At which pressure does ZrCo6SiGe5 (P6mm) have a mean nearest-neighbour distance of 2.427 Å? We accept a deviation of 0.002 Å. The calculations use PBE in VASP. Pick the setting from this list: 0, 2.5, 5 and 10 GPa. Other values cannot be run.

First we calculate at 0 GPa. This gives 2.444 Å. The current value is too high. Because pressure usually brings the atoms closer together, the next setting is 2.5 GPa. This run gives 2.435 Å. A linear estimate from the last two runs gives about 4.7 GPa. The nearest setting available is 5 GPa. There we get 2.426 Å. That meets the target of 2.427 Å. No more runs are needed.